Using PET-OMAD-S in UPET 0.3.1, we seek the biaxial strain in the (001) plane for which the strain normal to the plane of AgO (P4_2/mmc) comes to -0.87 %, allowing a tolerance of 0.20 %. Only the settings -1.6, -0.8, +0.8 and +1.6 % were available for the calculations, and any answer must be drawn from them.

Starting at +1.6 %, the calculation returns -1.70 %.

The value so far was too low. Because a crystal that is stretched in a plane usually gets thinner across it, the next run used -0.8 %, which gave 0.89 %.

From the last two runs, a linear estimate puts the target at roughly +0.83 %. At +0.8 %, the closest setting available, the result is -0.86 %.

The value is therefore acceptable, and the search concludes after three runs in total.